Setting the band gap of Li2TeO3 (Cc) by adjustment of biaxial strain in the (100) plane

The objective is a band gap of 2.66 eV for Li2TeO3 (Cc), to within 0.01 eV, by adjusting the biaxial strain in the (100) plane. Each run is a PBE calculation in CP2K 2026.2. All crystal structures had been relaxed with LDA before the present calculations were made. Only the following settings can be evaluated: -1, -0.5, 0, +0.5 and +1 %.

At 0 %, the initial run gives 2.68 eV. The result lies above the target. To establish the direction, a second run is carried out at -0.5 %, which yields 2.73 eV. The result moved away from the target, so the direction is reversed. At +0.5 %, the value is 2.66 eV. This satisfies the tolerance, and the search is concluded.